**Screening crystals that contain zirconium by minimum direct gap**

The task is to find which of 10 crystals that contain zirconium has a minimum direct gap of 0.67 eV, within 0.10 eV. We calculate the minimum direct gap for one candidate at a time with r2SCAN+D3(BJ) in GPAW 26.7.0. For every candidate, the mean atomic mass is known beforehand and listed here.

```
candidate          mean atomic mass (u)
ZrF4 (Ccce)                       33.44
ZrHf2Se2S4 (C2/m)                 81.60
ZrSn3S8 (Cm)                      58.65
ZrMo2O8 (P-3m1)                   37.37
ZrTiS4 (P-3m1)                    44.56
ZrHfSe4 (C2/m)                    97.60
Zr2HfTiSe8 (P2/m)                 86.71
ZrI4 (P-43m)                     119.76
MgZrO3 (P4mm)                     32.71
Zr3HfS8 (C2/m)                    59.05
```

For crystals that contain zirconium, earlier results suggest that the mean atomic mass and the minimum direct gap move in opposite directions: a higher mean atomic mass mostly means a smaller minimum direct gap. The choice of candidate follows this rule.

The first candidate is MgZrO3, and its minimum direct gap comes out as 3.20 eV. To bring the result down, we choose ZrHf2Se2S4, whose mean atomic mass of 81.60 u is higher. Its result is 1.18 eV. Drawing a straight line through the last two points, we expect the target near a mean atomic mass of 93.94 u. We pick ZrHfSe4 (97.60 u), the nearest remaining, and get 0.69 eV. This is the one we were looking for, found after three runs.